Ti3Mo3Si2C4 (P3m1), density. Want 6.345 g/cm³, within 0.008 g/cm³. Will scan biaxial strain in the (0001) plane. PBEsol calculations in GPAW 26.7.0. The available settings are -0.8, 0, +0.8 and +1.6 %. Nothing in between can be run.

Initial setting -0.8 %. Got 6.402 g/cm³.

The result is too high. From physics, stretching a crystal usually lowers its density. So the search goes to 0 %. It gives 6.347 g/cm³.

This is within the tolerance of the target. The search ends.